Finding the right thickness of a film with (100) faces for the work function of VO2 (rutile)

For VO2 (rutile), we want a work function of 5.75 eV (within 0.01 eV) and ask which thickness of a film with (100) faces gives it. Calculations with PBEsol in VASP were used to find out. Only the settings 4.6, 6.8, 9.1 and 11.4 Å were possible for the runs.

The first run, at 6.8 Å, gives 5.71 eV. Since this is too low and we do not yet know which way the value changes, we also ran 4.6 Å, which gives 5.44 eV. That step made things worse, so we turned around and ran 9.1 Å, which gives 5.73 eV. The last step went the right way but not far enough, so we went on to 11.4 Å. It gives 5.76 eV. This meets the target of 5.75 eV within the tolerance, which ends the search.